A crystal with an elastic constant C33 of 156.3 GPa, within 10.0 GPa, was searched for among 8 elemental crystals. To this end, the elastic constant C33 was computed with tblite, using GFN1-xTB, for one candidate at a time. The volume per atom of each candidate, as known from earlier calculations, is listed in the following table.

```
candidate  structure  volume per atom (Å³)
Rh               hcp                14.379
Ti               hcp                18.298
Ge          P4_32_12                22.370
Ag               hcp                18.911
Ru               hcp                14.055
Pd          P6_3/mmc                15.881
C             I4/mmm                 5.858
Pd               hcp                15.871
```

Candidates were selected with the help of earlier results for elemental crystals, which show that a larger volume per atom mostly coincides with a lower elastic constant C33.

1. For Ge, the first candidate, the elastic constant C33 was calculated as 78.0 GPa.
2. This result is too low, so a crystal with a smaller volume per atom was chosen next: Ag, whose volume per atom is 18.911 Å³. It gave 160.4 GPa.

Since this result lies within the tolerance, the search was concluded with this crystal.